Searching crystals of the NiAs type for a wanted value of lattice parameter a

The exercise asked which of 9 crystals of the NiAs type had a lattice parameter a of 4.393 Å, within 0.030 Å. The lattice parameter a was calculated with PET-MAD-S 1.6 in UPET 0.3.1, one candidate at a time. The table below listed the candidates with their mean atomic mass, which was known before the search began.

| candidate | mean atomic mass (u) |
|---|---|
| PdSb | 114 |
| SiSn | 73 |
| AlSb | 74 |
| InSn | 117 |
| GeS | 52 |
| PtBi | 202 |
| GaTe | 99 |
| PtGe | 134 |
| SiGe | 50 |

The choice was guided by earlier results for crystals of the NiAs type: among them, a higher mean atomic mass mostly came with a larger lattice parameter a.

Starting with PtGe, we found a lattice parameter a of 3.838 Å. The value lay below the target, so the search moved to a higher mean atomic mass. For PtBi, with 202 u, the calculation gave 4.389 Å. This crystal met the target within the tolerance, and the search ended after two runs.